Finding a target longitudinal speed of sound among crystals of space group Fm-3m

Target: longitudinal speed of sound equal to 6.40 km/s within 0.20 km/s, among 10 crystals of space group Fm-3m. Method AM05, code SIESTA, one candidate per run. Known volumes per atom from earlier calculations, per candidate:

| candidate | volume per atom (Å³) |
|---|---|
| Cs2PtF6 | 20.556 |
| Ba6GeSnO2 | 31.391 |
| Cs2CrF6 | 19.920 |
| K2TaSbO6 | 12.827 |
| CsRbCd2Br6 | 34.174 |
| RbKCd2F6 | 17.510 |
| LiAg7 | 16.554 |
| Ba2NbAlO6 | 12.614 |
| Sr2TiSnO6 | 12.779 |
| Ba2TaAlO6 | 12.659 |

For crystals of space group Fm-3m, previous results show a trend: larger volume per atom, mostly lower longitudinal speed of sound. The choice of candidates follows it.

The calculated longitudinal speed of sound of Cs2CrF6, the first candidate, is 2.28 km/s.

Too low, so next a crystal with a smaller volume per atom: Ba2TaAlO6 (12.659 Å³), which gives 6.47 km/s.

This crystal meets the target within the tolerance. Total: two runs.